Using MACE-MPA-0 in MACE 0.3.16, we look for the biaxial strain in the (111) plane that brings the density of LaTe (rock salt) to 6.605 g/cm³, with a tolerance of 0.009 g/cm³. The available settings are limited to -4.5, -3, -1.5 and 0 %.

We start at 0 % and get 6.489 g/cm³. Our current value is too low, and stretching a crystal usually lowers its density. The search therefore moves to -3 %, which gives 6.609 g/cm³. This is close enough to the target, and no further runs are needed.